Among 9 crystals that contain strontium, we look for a c-axis Drude plasma energy of 2.86 eV within 0.07 eV, calculating one candidate after another with PBE in VASP 6.6.1.

Known values of the volume per atom, from earlier calculations, are as follows:

| candidate | volume per atom (Å³) |
|---|---|
| SrCo2P2 (I4/mmm) | 16.643 |
| SrCo2As2 (I4/mmm) | 18.366 |
| SrGa2 (P6/mmm) | 26.324 |
| SrAl2Si2 (P-3m1) | 22.791 |
| SrPd2As2 (I4/mmm) | 20.419 |
| SrRu2As2 (I4/mmm) | 20.088 |
| SrAl4 (I4/mmm) | 22.363 |
| SrRh2P2 (I4/mmm) | 18.658 |
| SrSi2 (CdI2 type) | 23.680 |

Among crystals that contain strontium, a larger volume per atom has mostly gone with a lower c-axis Drude plasma energy in earlier results, and the search uses this as a guide.

We begin with SrRu2As2, which gives 3.32 eV. The result exceeds the target. We move to a larger volume per atom and take SrPd2As2 (20.419 Å³), which yields 5.81 eV. Contrary to the rule of thumb, the result for SrPd2As2 is further from the target. So the volume per atom does not fully determine the outcome. The search goes on. Since the value is above the target, we turn to SrGa2, with a larger volume per atom of 26.324 Å³. It returns 2.82 eV. The result is close enough to 2.86 eV, and this crystal completes the search.